### Finding the biaxial strain in the (001) plane that gives Si7Ge (P-43m) the wanted mean nearest-neighbour distance

At what biaxial strain in the (001) plane does the mean nearest-neighbour distance of Si7Ge (P-43m) come to 2.3385 Å (within 0.0010 Å)? To find out, we ran PBEsol calculations in Quantum ESPRESSO. Runs can only be done at the following settings: -2.25, -1.5, -0.75 and 0 %.

Our first run is at -0.75 %, with a result of 2.3523 Å.

We know that stretching a crystal usually moves its atoms apart. With the current value too high, that points toward -2.25 %, which comes out at 2.3383 Å. With that, the result is inside the tolerance and no further runs are needed.